We wish to determine the share of K replaced by Na for which K3SbO4 (P2/c) has a lattice parameter c of 5.67 Å, allowing a tolerance of 0.01 Å. Each trial is a calculation with MACE-MPA-0+D3(BJ), carried out in MACE 0.3.16. The admissible settings for a run are 0, 50, 83.3 and 100 %. No other values can be treated.

At 100 %, the initial run gives 5.44 Å.

The first run was placed at one end of the range of settings, and its result came out too low. Only settings on one side are left to try, so the search moves to 83.3 %, which gives 5.47 Å.

Since the last step moved toward the target without reaching it, we continue to 0 %, where the result is 5.67 Å.

This value is close enough to 5.67 Å, and the search is complete after three runs.